Finding the share of Ni replaced by Rh that gives YNi5 (P6/mmm) the lattice parameter c we want

So, for YNi5 (P6/mmm): which share of Ni replaced by Rh brings its lattice parameter c to 4.16 Å, to within 0.02 Å? We'll work it out with PBEsol, using VASP. We can only run it at 0, 40, 60, 80 and 100 %, so those are the settings to pick from.

Our first run is at 40 %, and it comes out at 4.11 Å. We're under the target. To see which way things go, we try 80 %, and that gives 4.22 Å. If you draw a straight line through the last two points, it reaches the target near 58 %. So we go to 60 %, the closest available, and get 4.17 Å. This result meets the target within the tolerance, and with three runs made, we're finished.